Finding the pressure that gives Hg3Te2Se (I-4m2) a target lattice parameter a

Which pressure brings the lattice parameter a of Hg3Te2Se (I-4m2) to 4.4452 Å, give or take 0.0060 Å? The answer comes from PBEsol calculations in CP2K. At present, the runs are limited to 0, 2, 4 and 6 GPa.

The search opens with a run at 2 GPa, which gives 4.5074 Å.
The value so far is too high. Since pressure usually shortens the lattice parameters, the next run uses 6 GPa, which gives 4.4317 Å.
The target lies between the results at 2 GPa and 6 GPa, so the next run is at 4 GPa, between the two. It gives 4.4627 Å.
Neither 4 GPa nor 6 GPa gives a result within the tolerance, even though these neighbouring settings enclose the target of 4.4452 Å. The better of the two is 6 GPa, at 4.4317 Å. A linear estimate between them puts the target at about 5.1 GPa.